At what strain along [001] under uniaxial stress does the volume per atom of InTe (rock salt) reach 30.949 Å³, within 0.010 Å³? Calculations with PET-OMat-S in UPET 0.3.1 answer this. The choice of setting is limited to -3, -2, -1 and 0 %.

The first run, at 0 %, gives 31.139 Å³. The result is too high, and stretching a crystal usually gives it more volume. So -2 % is the next setting. It yields 30.944 Å³.

This meets the target, 30.949 Å³, within the tolerance. The search took two runs. Between the runs, interpolation gives about -1.95 % for exactly 30.949 Å³.